The aim is to find the strain along [110] under uniaxial stress at which HfSiO4 (F-43m) has a transverse strain of −0.51 %, to within 0.10 %. Calculations were carried out with MACE-MPA-0 in MACE. Calculations are available only at -2.4, -1.2, +1.2 and +2.4 %.

The first run, at +2.4 %, gives −0.99 %. The result up to this point is too low. Given that a crystal that is stretched in one direction usually shrinks across it, the setting −1.2 % is taken next, and it gives 0.48 %. Fitting a straight line to the two most recent points suggests about +1.2 %. The closest setting that can be used is +1.2 %, where the result is −0.49 %. As this lies within the tolerance around the target value, −0.51 %, the search stops here after three runs.

The runs described above are listed below in the order in which they were carried out.

```
strain (%)  transverse strain (%)
2.4                         −0.99
−1.2                         0.48
1.2                         −0.49
```